Finding the biaxial strain in the (110) plane that gives Ir (fcc) the right strain normal to the plane

To settle which biaxial strain in the (110) plane yields a strain normal to the plane of 2.0 % for Ir (fcc), within 0.2 %, a series of optB88-vdW calculations was run in SIESTA 5.4.2. Because runs can only be performed at -3, -1.5, +1.5 and +3 %, the question comes down to choosing among these settings.

The first run, at −1.5 %, gives 1.0 %.

It is known that a crystal that is stretched in a plane usually gets thinner across it. Since the value found so far is too low, the search shifts accordingly to −3 %, where the result is 2.1 %.

The result sits close enough to the target to count as a hit, and the search finishes after two runs.

Judging by interpolation between the runs, exactly 2.0 % lies at around −2.86 %.